Finding the thickness of a hydrogen-capped film with (110) faces that gives Si (diamond) the wanted ionisation energy

At what thickness of a hydrogen-capped film with (110) faces does Si (diamond) reach an ionisation energy of 4.625 eV, within 0.010 eV? To find out, I run calculations with PBEsol in Quantum ESPRESSO 7.5. The calculations can be set up at 3.8, 7.7, 11.5 and 15.4 Å, and at no other settings.

First run: at 3.8 Å, the value is 5.091 eV. The starting point was the extreme setting, and the value it produced was too high. Because no setting lies further out, the remaining candidates are all on one side. Running 7.7 Å gives 4.737 eV. Closer, but not there yet. I continue to 15.4 Å and get 4.618 eV. The target of 4.625 eV is now met within the tolerance, so the search ends after three runs.